The aim of this part was to find the strain along [11-20] under uniaxial stress at which the uniaxial stress of YHSe (P-6m2) reached -4.4 GPa, within 0.4 GPa. To answer this, calculations were run with PBEsol in GPAW. Calculations could be done only for the settings -2.4, -1.2, +1.2 and +2.4 %, and no values between or beyond these were available.

The first setting tried was +2.4 %, and the result was 3.7 GPa. At this point the value was too high. From physics, more stretching needs more tensile stress. Following this, -1.2 % was run next and gave -2.1 GPa.

From a straight line through the two most recent runs, the target lay at about -2.6 %. The next run was made at -2.4 %, the nearest available setting, and gave -4.2 GPa. This result was close enough to the target of -4.4 GPa, and the search was stopped after three runs.